There are 11 crystals of three elements to choose from. The aim is a maximum zone-centre phonon frequency without LO shift of 512.54 cm⁻¹, within 30.00 cm⁻¹. Candidates are calculated one after the other with r2SCAN in the unnamed code.

The volume per atom of every candidate is known from earlier calculations. It is shown below.

```
candidate          volume per atom (Å³)
Zr3HfN4 (I4/mmm)                  11.94
Cs2ZrI6 (Fm-3m)                   45.91
FeBO3 (R-3c)                       9.04
TaVO5 (P-1)                       11.08
TiAlAg (I4mm)                     16.26
Mg2ZnAg (Heusler)                 17.70
PaNa3F8 (I4/mmm)                  13.25
ScAlO3 (R32)                      10.06
BaSrTe2 (R-3m)                    40.79
Li2MgSn (P4/mmm)                  19.12
Fe2CoSn (F-43m)                   13.31
```

We use a rule from earlier results for crystals of three elements. In these crystals, the maximum zone-centre phonon frequency without LO shift mostly falls as the volume per atom rises. So a larger volume per atom points to a lower maximum zone-centre phonon frequency without LO shift. We start with Li2MgSn. The calculation gives 363.82 cm⁻¹. The result is too low. The search moves to a smaller volume per atom. The next candidate is Fe2CoSn, at 13.31 Å³. It yields 247.75 cm⁻¹. Against the rule of thumb, Fe2CoSn moved the value away from the target. The volume per atom is therefore not the only thing that matters. The search proceeds. Since the result is too low, the next candidate has a smaller volume per atom. It is FeBO3, whose volume per atom is 9.04 Å³. The calculation gives 1219.68 cm⁻¹. A linear estimate suggests a volume per atom of about 12.15 Å³. No remaining candidate is closer to this than Zr3HfN4, at 11.94 Å³. The calculation gives 501.44 cm⁻¹. This crystal meets the target within the tolerance. No further candidates are needed.